Searching crystals of space group P4/nmm for a target density

We calculate the density of 14 crystals of space group P4/nmm one after another, with MACE-MPA-0 in MACE 0.3.16, until one lands within 0.300 g/cm³ of 8.730 g/cm³. Already known for each candidate is the mean atomic mass, listed here:

```
candidate  mean atomic mass (u)
KLaHfO4                      60
SmZnSi                       81
SrClF                        47
NiPd                         83
TiPtSiP                      76
HfPtSiP                     108
Au2Sb                       172
LaCoSi                       75
MgMnGe                       51
CaNiBN                       31
CeRh2As2                     99
TiWSi4                       57
DyTiSi                       79
GaAuTe2                     130
```

Among crystals of space group P4/nmm, earlier results show that a higher mean atomic mass mostly goes with a higher density. This guides the choice.

The first candidate is SrClF, with a density of 3.853 g/cm³. The result falls short of the target. We move to a higher mean atomic mass and pick CeRh2As2 (99 u), which gives 8.989 g/cm³. This crystal meets the target of 8.730 g/cm³. The search ends after two runs.